Matching a set ionisation energy within a group of films that contain tin

Search over 16 films that contain tin for an ionisation energy of 6.3 eV within 0.1 eV. Method: PBEsol in GPAW 26.7.0, one candidate per run.

From earlier calculations, the candidates have the following band gaps.

| candidate | crystal structure | film | band gap (eV) |
|---|---|---|---|
| K2Sn2AsP(10-10) | – | 7 Å, P at the surface | 0.425 |
| CdSnAs2(110) | I-42d | 6.5 Å | 0.246 |
| GeSnPbC(11-20) | R3m | 8.1 Å | 0.282 |
| Sn2SeS3(110) | Imm2 | 10.5 Å | 0.652 |
| Sn3PbO8(100) | Cmmm | 6.8 Å | 1.037 |
| CdSnBiSb(11-20) | R3m | 4.7 Å | 0.562 |
| HfSnS4(110) | Imma | 10.2 Å | 1.130 |
| ZnSnAs2(110) | I-42d | 8.3 Å | 0.414 |
| Ge2SnSe3(010) | Cm | 8.0 Å | 0.750 |
| Na4SnS4(001) | P-42_1c | 3.5 Å | 2.232 |
| PtSnS(001) | P2_13 | 6.1 Å | 0.824 |
| MgSn2O5(001) | Cmcm | 10.2 Å | 1.027 |
| SiGeSn2O8(100) | Cmm2 | 9.6 Å | 0.939 |
| Hf3Sn3Se2S10(110) | – | 8 Å, Se at the surface | 0.730 |
| SnPb2S3(001) | Immm | 12.4 Å | 0.577 |
| SnSO(001) | P2_13 | 11.5 Å | 1.002 |

For films that contain tin, earlier results link a larger band gap mostly to a higher ionisation energy. The next candidate is picked accordingly.

1. First: GeSnPbC(11-20), giving 4.3 eV.
2. The result is too low. Sn3PbO8(100), with the larger band gap of 1.037 eV, follows and gives 7.7 eV.
3. A linear estimate places the target near a band gap of 0.726 eV. Of the remaining candidates, Hf3Sn3Se2S10(110) (0.730 eV) is closest and yields 6.0 eV.
4. A straight line through the last two results puts the target at a band gap of about 0.784 eV. Nearest among those left is Ge2SnSe3(010) (0.750 eV), which gives 4.8 eV.
5. The result for Ge2SnSe3(010) moved away from the target, against the rule of thumb, so band gap is not all that counts. The search continues. Since the result falls short of the target, the next candidate should have a larger band gap. MgSn2O5(001), at 1.027 eV, is selected and yields 6.6 eV.
6. The last two results, joined by a straight line, point to a band gap near 0.981 eV. SnSO(001), at 1.002 eV, comes nearest and gives 6.2 eV.

So this crystal is the one sought.